### Selecting from crystals that contain mercury by effective electron mass

This search covers 10 crystals that contain mercury and targets an effective electron mass of 0.054 mₑ within 0.007 mₑ. The effective electron mass is calculated for each candidate in turn, with PBE+D3 in CP2K 2026.2. Before the calculations, the structures were relaxed using PBEsol. We start from the band gap of the candidates, as found in earlier calculations.

```
candidate,structure,band gap (eV)
Mg2ZnHg2Te5,Cm,0.69
Ca2Ga2HgO6,R-3m,0.70
Sr2Ga2HgO6,R-3m,0.68
ZnCdHgTe3,P1,0.38
Ba2Ga2HgO6,R-3m,0.72
Al3InHg2Se8,C2,1.34
Zn2Cd3HgTe6,P1,0.60
Cd4HgS5,P6_3mc,0.67
AlIn3Hg2Se8,C2,0.79
Ga2HgPb2O6,R-3m,1.40
```

Earlier results for crystals that contain mercury show that those with a larger band gap mostly have a larger effective electron mass, which guides our choice among them.

1. Our first calculation, for Ba2Ga2HgO6, yields 0.218 mₑ.
2. The value is above the target. The next candidate should have a smaller band gap. ZnCdHgTe3 has 0.38 eV, and it gives 0.033 mₑ.
3. The value is too low, and Zn2Cd3HgTe6, having a larger band gap of 0.60 eV, is therefore examined. It gives 0.051 mₑ.

That matches the target of 0.054 mₑ, so this is the crystal sought.